Among 12 crystals of two elements, which one has a Debye temperature equal to 545 K, to within 20 K? We answer this by calculating the Debye temperature of candidates in turn, using revTPSS in VASP.

From earlier calculations, the volume per atom of each candidate is already known, as listed below.

| candidate | volume per atom (Å³) |
|---|---|
| CuI (zinc blende) | 26.896 |
| ScBi (rock salt) | 26.638 |
| Sn3As4 (P-43m) | 27.517 |
| PbS (rock salt) | 26.268 |
| InAs (zinc blende) | 28.652 |
| Si3Sn (P-4m2) | 23.424 |
| InN (rock salt) | 12.788 |
| ZrN (rock salt) | 12.029 |
| AlNi (CsCl type) | 11.699 |
| BeNi (CsCl type) | 8.605 |
| InAs (rock salt) | 22.704 |
| NbMo (CsCl type) | 16.468 |

Previous results for crystals of two elements suggest that a larger volume per atom generally accompanies a lower Debye temperature. The choice of candidate is guided by this.

The first candidate is Sn3As4, whose Debye temperature comes out at 220 K. To bring the value up, we move to InN, whose volume per atom of 12.788 Å³ is smaller. Its result is 499 K. The straight line through the last pair of results reaches the target at a volume per atom of about 10.360 Å³. We therefore take AlNi, whose volume per atom is 11.699 Å³, and find 535 K. This crystal is therefore the one we wanted, found after three runs.